**Crystals with the cubic Laves structure: search by density**

Among 12 crystals with the cubic Laves structure, we look for a density of 11.47 g/cm³, within 0.50 g/cm³. One candidate at a time, PBE calculations in VASP 6.6.1 give the density.

The table lists the mean atomic mass of each candidate, which is already known.

```
candidate  mean atomic mass (u)
TlMo2                       132
ZnAg2                        94
MoH2                         33
Zn2Sb                        84
KZr2                         74
TlB2                         75
TlOs2                       195
Li2Y                         34
Si2Sn                        58
Ca2W                         88
Ta2Au                       186
NaZr2                        68
```

The choice of candidates follows earlier results for crystals with the cubic Laves structure, in which those with a higher mean atomic mass mostly show a higher density. Our first calculation, for Zn2Sb, yields 7.14 g/cm³. Too low, so we pick ZnAg2, with a higher mean atomic mass of 94 u, and get 8.07 g/cm³. A straight line through the last two results puts the target at a mean atomic mass of about 131 u. Of the crystals left, TlMo2 comes nearest, with 132 u. It gives 11.65 g/cm³. That makes this crystal the one we want, and we stop here.